The task is to identify, among 13 sulfur-doped crystals, a crystal whose change in volume per atom equals -1.61 % within 0.30 %. Calculations are performed with r2SCAN in VASP for one candidate at a time. The table below gives, for each candidate, the distance to the site's neighbours obtained in earlier calculations.

| candidate | crystal structure | defect | mean distance to neighbours (Å) |
|---|---|---|---|
| AlInSbP | R3m | S-doped, cell of 28 atoms | 2.5650 |
| PbSe | rock salt | S-doped, cell of 32 atoms | 3.0382 |
| TaNbP2 | Cm | S-doped, cell of 24 atoms | 2.5355 |
| Na4AgCl5 | Immm | S-doped, cell of 30 atoms | 2.6840 |
| InH2F | P4/mmm | S-doped, cell of 32 atoms | 2.4269 |
| In4PN3 | P-43m | S-doped, cell of 32 atoms | 2.5085 |
| GaAgO2 | R-3m | S-doped, cell of 28 atoms | 2.2848 |
| Al2GaN3 | C222 | S-doped, cell of 24 atoms | 2.2587 |
| ScInN2 | P2/m | S-doped, cell of 24 atoms | 2.4997 |
| MgSnN2 | R3m | S-doped, cell of 28 atoms | 2.4195 |
| LaBr3 | P6_3/m | S-doped, cell of 24 atoms | 2.9979 |
| Mg3MoN4 | Pmn2_1 | S-doped, cell of 32 atoms | 2.3821 |
| Cs2IF | P4/mbm | S-doped, cell of 32 atoms | 4.0584 |

In earlier results for sulfur-doped crystals, those with a larger distance to the site's neighbours have mostly shown a smaller change in volume per atom, and the selection of candidates relies on this.

For S-doped Al2GaN3, with which the search opens, the result is 5.50 %. Since the result lies above the target, we turn to a crystal with a larger distance to the site's neighbours, namely S-doped PbSe at 3.0382 Å. It gives -0.60 %. The result is above the target, so we continue with S-doped Cs2IF, a candidate with a larger distance to the site's neighbours (4.0584 Å), and obtain -1.66 %. The crystal therefore matches the target within the tolerance and is the one the search was looking for.